The task is to find, among 12 crystals that contain barium, a crystal whose formation energy is −3.00 eV/atom within 0.10 eV/atom. Calculations with PBEsol in Quantum ESPRESSO treat one candidate after another. Previous calculations supply the following values of volume per atom:

| candidate | structure | volume per atom (Å³) |
|---|---|---|
| Ba2MgReO6 | Fm-3m | 12.99 |
| BaCaHf2O6 | Pmm2 | 14.05 |
| Ba2Al2HgO6 | R-3m | 16.46 |
| BaZnO2 | R-3m | 21.90 |
| Ba2VBiN4 | P4mm | 17.74 |
| Ba2AuN | R3m | 26.99 |
| BaRuO3 | cubic perovskite | 12.62 |
| Ba2Hf7Se16 | R-3 | 25.41 |
| Ba2In2O5 | I4/mmm | 16.84 |
| BaPtO3 | P6_3mc | 15.42 |
| Ba2NbAlO6 | P4/mmm | 12.77 |
| Ba2NbSnO6 | P4/mmm | 14.14 |

Within crystals that contain barium, earlier results link a larger volume per atom to a higher formation energy in most cases. This points the search to the next candidate.

Starting with Ba2Hf7Se16, we obtain a formation energy of −1.38 eV/atom. The last value is too high. A smaller volume per atom points to Ba2Al2HgO6, at 16.46 Å³, which gives −2.17 eV/atom. The result is above the target. We turn to Ba2NbAlO6, whose volume per atom is smaller at 12.77 Å³, and obtain −3.00 eV/atom. This result lies within the tolerance, which identifies the crystal being searched for.